### HfO2 (P2_1/c): setting the volume per atom by pressure

Using UPET with PET-MAD-S 1.6, we look for the pressure at which the volume per atom of HfO2 (P2_1/c) comes to 11.43 Å³, to within 0.02 Å³. Runs are possible only at 0, 2.5, 5 and 7.5 GPa.

The search begins at 0 GPa, with a result of 11.57 Å³.

Next is 2.5 GPa, chosen because pressure lowers the volume per atom and the value so far is too high. It gives 11.43 Å³. The target of 11.43 Å³ is met within the tolerance, and the search is complete after two runs.